Value of pressure giving a required density for CuPd (CsCl type)

For CuPd (CsCl type), the pressure is varied until the density is 11.34 g/cm³ within 0.04 g/cm³. All runs use MEAM in LAMMPS. The available settings are limited to 0, 4, 8, 12 and 16 GPa.

At 0 GPa the result is 11.11 g/cm³. The current value is too low. It is known that pressure raises the density. The next setting is therefore 8 GPa, giving 11.59 g/cm³.

The last two runs, joined by a straight line, put the target at about 3.8 GPa. The run at 4 GPa, nearest available, gives 11.36 g/cm³. That is close enough to the target, so the search stops here.